Which of 12 crystals of three elements has a maximum zone-centre phonon frequency without LO shift of 1594 cm⁻¹, to within 20 cm⁻¹? To answer this, candidates are calculated one after another with PBE+D3(BJ) in VASP. The volume per atom of each candidate is known from earlier calculations and is listed below.

```
candidate,volume per atom (Å³)
GdAlO3 (P3m1),12.31
LaScTe3 (P3m1),37.86
AlHO2 (Pnnm),6.96
Hf3PtS8 (P2/m),20.76
GaInS2 (Pm),23.66
Pb2CO2 (I-4m2),16.54
TiPI (P3m1),22.86
ZrHfCl8 (P2),27.41
WSeS (P-6m2),18.59
Zn2IN (P3m1),19.60
SnPbP2 (R3m),30.50
ZnSn3O4 (Amm2),17.42
```

Among crystals of three elements, a larger volume per atom has in earlier results mostly gone with a lower maximum zone-centre phonon frequency without LO shift, and the selection is guided accordingly.

1. The first candidate is LaScTe3, with a calculated maximum zone-centre phonon frequency without LO shift of 268 cm⁻¹.
2. As the result falls short of the target, the next candidate should have a smaller volume per atom. AlHO2, at 6.96 Å³, is chosen and yields 1597 cm⁻¹.

It is thus the crystal that was sought, and the search ends here.